In this section, 10 crystals of space group P3m1 were searched for one with a density of 5.3 g/cm³ to within 0.2 g/cm³. The runs were made one after another with vdW-DF-cx in SIESTA.

Already known for all candidates was the mean atomic mass, as shown in the following table.

| candidate | mean atomic mass (u) |
|---|---|
| Mo3Sn2Pb2C3 | 97.57 |
| In3Ag5Au4 | 139.31 |
| Si4GeC | 32.83 |
| TiPt4Te6Se4 | 127.31 |
| Zn5CdSe6 | 76.09 |
| HfNbTe3S | 114.38 |
| MoSnTeSe3 | 96.53 |
| Mg3Zn2CdSe6 | 65.83 |
| Ta2CuAgS4 | 82.69 |
| HfPd4Te5Se5 | 109.14 |

For crystals of space group P3m1, earlier work had found that the density tended to be higher when the mean atomic mass was higher. This served as a guide in choosing candidates.

A first calculation, for Mo3Sn2Pb2C3, gave a density of 8.4 g/cm³. The value lay above the target. The next candidate therefore had a lower mean atomic mass: Mg3Zn2CdSe6, with 65.83 u, which gave 4.3 g/cm³. A linear estimate from the last two results placed the target near a mean atomic mass of 73.57 u. The closest remaining candidate was Zn5CdSe6, with 76.09 u, which gave 5.4 g/cm³. The crystal examined last was accordingly the one being looked for.